The target is a density of states near the Fermi level of 0.33 states/eV per atom, within 0.02 states/eV per atom. There are 9 crystals that contain lanthanum to choose from. Candidates are calculated one by one, using PBE in GPAW 26.7.0. A separate method was used for the structures. They were relaxed with r2SCAN first. Each candidate comes with a known mean atomic mass. The values are listed here.

```
candidate	mean atomic mass (u)
LaC2 (I4/mmm)	54
LaAl2Sb2 (P-3m1)	87
LaAl2Ga2 (P-3m1)	66
LaIn2 (Imma)	123
LaPd2As2 (I4/mmm)	100
LaAl2As2 (P-3m1)	69
LaTe (rock salt)	133
LaAl2Ge2 (P-3m1)	68
LaGe2 (I4/mmm)	95
```

Earlier results cover crystals that contain lanthanum. In them, the density of states near the Fermi level is mostly higher where the mean atomic mass is higher. This helps decide which candidate to try. The search begins with LaAl2Sb2. The density of states near the Fermi level is 0.64 states/eV per atom. That is too high. So the next crystal should have a lower mean atomic mass. The choice is LaC2, with a mean atomic mass of 54 u. It gives 0.35 states/eV per atom. The search ends here. This crystal is the one sought.